# Finding the pressure that gives RbBr (rock salt) a chosen lattice parameter a

The question now is at which pressure the lattice parameter a of RbBr (rock salt) reaches 6.52 Å, to within 0.02 Å. I answer it with PBEsol calculations in VASP. I can only run the calculation at 0, 1.5, 3 and 4.5 GPa, so I will restrict the search to these settings.

My first calculation is at 4.5 GPa. It gives 6.42 Å.

I have a value that is too low. Because pressure usually shortens the lattice parameters, the next setting to try is 1.5 GPa, and it yields 6.65 Å.

A linear estimate based on the last two runs points to about 3.2 GPa. At 3 GPa, the nearest available setting, the result is 6.52 Å.

This is close enough to the target of 6.52 Å, and the search ends after three runs.

The table below lists all the runs I have just described, in the order in which I made them.

```json
[
  {"pressure (GPa)": 4.5, "a (Å)": 6.42},
  {"pressure (GPa)": 1.5, "a (Å)": 6.65},
  {"pressure (GPa)": 3, "a (Å)": 6.52}
]
```